The target is an elastic constant C33 of 81.3 GPa, with a tolerance of 2.0 GPa, among 10 crystals of space group R-3m that contain selenium. Each candidate is calculated in turn with PET-MAD-S 1.6 in UPET 0.3.1.

Earlier calculations give the volume per atom for every candidate, as listed here.

| candidate | volume per atom (Å³) |
|---|---|
| RbTe2Se6 | 34.889 |
| ZnSnSe2 | 22.668 |
| Mg5Te3Se2 | 23.905 |
| SnPb6Se7 | 29.322 |
| SrMgSe2 | 25.324 |
| CdPbSe2 | 26.060 |
| AgAu3Se2 | 20.857 |
| ZnPbSe2 | 23.667 |
| ZnGeSe2 | 20.533 |
| Sn2SeS | 26.039 |

Among crystals of space group R-3m that contain selenium, a larger volume per atom has mostly gone with a lower elastic constant C33 in earlier results, and the search uses this as a guide.

The search begins with Sn2SeS, which gives 73.6 GPa. With the result too low, Mg5Te3Se2 follows, having a smaller volume per atom of 23.905 Å³. It gives 103.7 GPa. Following a straight line through the previous two results, a volume per atom of about 25.493 Å³ should hit the target. The candidate nearest to that is SrMgSe2 (25.324 Å³), giving 98.3 GPa. After three runs, the search ends without a match. Judging from the computed results and the search rule, the volume per atom of the wanted crystal is expected to lie between 25.324 Å³ and 26.039 Å³. No remaining candidate has a volume per atom in that interval. The closest result was that of Sn2SeS, with 73.6 GPa.